Finding the pressure at which Sr2Tl2PN (Pmmm) reaches a set density

Problem: at which pressure does the density of Sr2Tl2PN (Pmmm) reach 6.73 g/cm³, within 0.02 g/cm³? Calculations with PBEsol in VASP answer this. Only the following settings are available: 0, 0.5, 1 and 2 GPa.

A first calculation at 0 GPa yields 6.40 g/cm³. The value so far is too low. Since pressure raises the density, the next setting is 1 GPa, which gives 6.57 g/cm³.

From the last two runs, a linear estimate gives about 1.94 GPa. Of the settings available, 2 GPa is nearest: 6.73 g/cm³. The search therefore ends here, after three runs, with a result close enough to 6.73 g/cm³.